### Ga3InTeSe3 (P3m1): adjusting the pressure to match a given mean nearest-neighbour distance

We want the pressure that brings the mean nearest-neighbour distance of Ga3InTeSe3 (P3m1) to 2.4946 Å, with a tolerance of 0.0030 Å. To find it, we run calculations with LDA in GPAW at several settings. Keep in mind that results can be obtained for 0, 1.5, 3 and 6 GPa only, so those are the settings we can check.

As a starting point we take 0 GPa, which gives 2.5087 Å. So far the result is too high. Here it helps that pressure usually brings the atoms closer together. Following that, we move to 1.5 GPa, which gives 2.4939 Å. This is within the tolerance, so the search ends here. Interpolated between the calculated points, the exact value of 2.4946 Å falls near 1.43 GPa.